### Finding the share of Sn replaced by C that gives Si5Sn3 (P-43m) a set density

We sought the share of Sn replaced by C at which the density of Si5Sn3 (P-43m) reached 2.96 g/cm³ to within 0.06 g/cm³, using PBEsol calculations in GPAW 26.7.0. The available runs covered 0, 33.3, 66.7 and 100 % and no other settings.

The search began at 66.7 %, with a result of 3.76 g/cm³. As the value was too high and the direction unclear, we made a second run at 33.3 %. The result was 4.04 g/cm³. The direction was wrong, so we turned to 100 % on the opposite side. This gave 2.92 g/cm³. This met the target of 2.96 g/cm³ within the tolerance after three runs in total. Between the runs, interpolation gave about 98.4 % for exactly 2.96 g/cm³.

All runs are collected in the following table in the order they were carried out.

| share replaced (%) | density (g/cm³) |
|---|---|
| 66.7 | 3.76 |
| 33.3 | 4.04 |
| 100 | 2.92 |